# Searching crystals of four elements for a target transverse speed of sound

Which of 12 crystals of four elements has a transverse speed of sound of 2.24 km/s, to within 0.03 km/s? Calculations with EAM in LAMMPS, one candidate at a time, answer this.

From previous calculations, the volume per atom of each candidate is as follows.

```
candidate            volume per atom (Å³)
Fe4Ni2PdPt (Pmm2)                  12.088
Fe2CoNi4Pd (P4/mmm)                11.706
Fe3Co4Pd4Pt (Pmm2)                 12.863
Ti4CoNiCu2 (P2_1/m)                14.530
CoCu5AgPt (Pmm2)                   12.571
CoNi3Cu8Ag4 (P3m1)                 13.319
Co2Ni8PdPt (Pm)                    11.504
Fe7CoNi5Pt (P4mm)                  11.544
TiCoPtMo (F-43m)                   15.011
Fe2CoNi4Pt (Pmmm)                  11.342
FeNi4Pd2Pt (P4mm)                  12.339
FeCo2Ni4Pt (P-4m2)                 11.287
```

Previous results for crystals of four elements point to a trend: a larger volume per atom mostly comes with a lower transverse speed of sound. The search follows this trend.

A first calculation, for Co2Ni8PdPt, yields a transverse speed of sound of 2.50 km/s. Too high, then, so we look for a larger volume per atom and pick Fe3Co4Pd4Pt (12.863 Å³). The result is 2.26 km/s. This is the crystal in question, found after two runs.